A target mean nearest-neighbour distance among crystals that contain nickel

Among 11 crystals that contain nickel, I looked for one with a mean nearest-neighbour distance of 2.411 Å, give or take 0.006 Å. Each candidate was calculated separately with PET-OMat-S in UPET.

Known mean atomic mass for all candidates:

| candidate | mean atomic mass (u) |
|---|---|
| NiPd (P3m1) | 82.6 |
| MnFeCoNi (Pmm2) | 57.1 |
| NiPtGe (P6_3/mmc) | 108.8 |
| Sc2Ni2Sn (P4/mbm) | 65.2 |
| Ga2Ni9Ge (P-3m1) | 61.7 |
| NiRhRu (P3m1) | 87.6 |
| ZnNi (P4/mmm) | 62.0 |
| Co2NiPd (Pmmm) | 70.7 |
| NiS3 (Pmmm) | 38.7 |
| Fe2Ni2Ir5Si (P4/mmm) | 121.8 |
| Al4CoNi3 (Im-3m) | 42.9 |

The earlier results for crystals that contain nickel point to a trend: a higher mean atomic mass mostly goes along with a larger mean nearest-neighbour distance. That's what guides the choice here.

Starting with Co2NiPd, the calculated mean nearest-neighbour distance is 2.449 Å. That's above the target. Next is MnFeCoNi, whose mean atomic mass is lower at 57.1 u, and it gives 2.445 Å. Since the result is above the target, I picked a crystal with a lower mean atomic mass, Al4CoNi3 with 42.9 u, and got 2.494 Å. Al4CoNi3 went in the opposite direction to what the mean atomic mass suggested, so the mean atomic mass is only a rough guide. Since the result is above the target, I picked a crystal with a lower mean atomic mass, NiS3 with 38.7 u, and got 2.413 Å. It's within the tolerance, so this is the one. Total: four runs.